A wanted minimum direct gap among crystals of space group P-6m2: search notes

Among 9 crystals of space group P-6m2, I want the one whose minimum direct gap comes to 4.559 eV within 0.100 eV. The minimum direct gap is calculated with HSE06@PBE in GPAW, candidate by candidate. Before these calculations I had relaxed all crystal structures with LDA. The candidates with their known mean atomic mass:

\begin{tabular}{lr}
\hline
candidate & mean atomic mass (u) \\
\hline
YZn3As2P & 66.55 \\
Al2CO & 20.49 \\
Rb3ICl2 & 75.70 \\
AlGaIn2O6 & 42.23 \\
K3ICl2 & 52.52 \\
MgIn2GeO6 & 42.26 \\
Y2BrNF2 & 51.62 \\
Sr2IBr3 & 90.31 \\
Na3ICl2 & 44.46 \\
\hline
\end{tabular}

I go by a trend from earlier results for crystals of space group P-6m2: the ones with a higher mean atomic mass mostly also have a larger minimum direct gap.

1. I start with MgIn2GeO6: 1.893 eV.
2. The result is too low. Next is Rb3ICl2, with a mean atomic mass of 75.70 u, which is higher. It gives 4.536 eV.

This is the crystal sought. Search finished after two runs.